**Finding the share of Co replaced by Pt at which Co (fcc) reaches a given maximum atomic spin moment**

At what share of Co replaced by Pt does the maximum atomic spin moment of Co (fcc) reach 1.868 μB, to within 0.020 μB? We answer this with calculations using r2SCAN in VASP. The setting cannot be varied freely here, because results can be obtained at 0, 12.5, 50 and 87.5 % and at no other values.

Starting at 87.5 %, we find 2.353 μB. With the first setting taken from one end of the range, the value it gives is too high, and so the search can only continue in one direction. Moving on to 50 %, we obtain 2.154 μB. The value moved the right way, though not far enough. A run further on, at 12.5 %, gives 1.982 μB. The last step went the right way but not far enough, so we continue further to 0 %. This gives 1.874 μB. That is close enough to 1.868 μB to meet the tolerance, and the search is therefore finished.